Determination of the pressure at which Li2S (antifluorite) attains a specified minimum direct gap

A value of the pressure is sought for which Li2S (antifluorite) has a minimum direct gap of 5.029 eV, within 0.010 eV. The minimum direct gap is calculated with WC using SIESTA. Calculations are available only at the settings 0, 5, 10, 15 and 20 GPa.

At 15 GPa, a value of 4.988 eV is obtained. The value is below the target, and the direction of change is not yet known, so 10 GPa is tried next. It gives 4.909 eV. The change moved the value away from the target. A run on the other side, at 20 GPa, gives 5.060 eV. The search ends without a suitable setting. The neighbouring settings 15 GPa and 20 GPa give results on either side of the target, 5.029 eV, and both lie outside the tolerance. The nearest result, 5.060 eV, belongs to 20 GPa. Linear interpolation places the target at about 17.8 GPa.